At which pressure does the density of LiAlO2 (R-3m) reach 3.55 g/cm³, within 0.01 g/cm³? This is determined by calculations with r2SCAN+D3(BJ) in GPAW 26.7.0. Only the settings 0, 3, 6 and 12 GPa are available for calculation.

Starting at 0 GPa, a value of 3.42 g/cm³ is found. Because pressure raises the density, and the value obtained so far is too low, the search was moved to 6 GPa. This run gave 3.55 g/cm³. This meets the target of 3.55 g/cm³ within the tolerance. No further runs were made.